I sought, among 10 crystals that contain cadmium, a crystal with a Young's modulus of 45.8 GPa within 4.0 GPa. The Young's modulus was computed with r2SCAN in VASP, one candidate at a time.

I begin with the mean nearest-neighbour distance of the candidates, known from earlier calculations and given in the table below.

```
candidate,structure,mean nearest-neighbour distance (Å)
CdPb2Se3,P-3m1,2.97
Cd2C,antifluorite,2.53
Mg4CdSe3S2,I-4m2,2.51
Cd2SnO4,Pbam,2.13
TiCdN2,I-42d,2.01
HgCdSe2,P4/mmm,2.86
CdTe,P6_222,2.87
GaCdAsSe,R3m,2.50
MgAl4CdO8,F-43m,1.94
Cd2SiGeP4,I-4,2.34
```

In earlier results for crystals that contain cadmium, the mean nearest-neighbour distance and the Young's modulus have mostly moved in opposite directions, a larger mean nearest-neighbour distance going with a lower Young's modulus. I follow this trend in picking the next candidate.

I began with MgAl4CdO8, for which the Young's modulus comes out as 228.8 GPa.

This is too high, so I turned to a crystal with a larger mean nearest-neighbour distance: CdTe, whose mean nearest-neighbour distance is 2.87 Å. It gives 47.7 GPa.

With this, I have found the crystal sought. The search took two runs.